The search described here concerns the biaxial strain in the (110) plane at which the volume per atom of YAl2InN4 (P-42m) attains 13.72 Å³, allowing a deviation of 0.01 Å³. It relies on calculations with PBE, run in GPAW. Results can be obtained at 0, +0.5, +1 and +1.5 %, and at no other settings.

An initial calculation at 0 % yields 13.63 Å³. The result so far is too low. The relation that stretching a crystal usually gives it more volume determines the side on which the search continues, and the calculation at +1 % yields 13.81 Å³. According to a linear estimate from the last two runs, the target lies at about +0.50 %. The calculation is carried out at +0.5 %, the nearest available setting, and produces 13.72 Å³. The result is therefore close enough to the target of 13.72 Å³, and the search ends after three runs.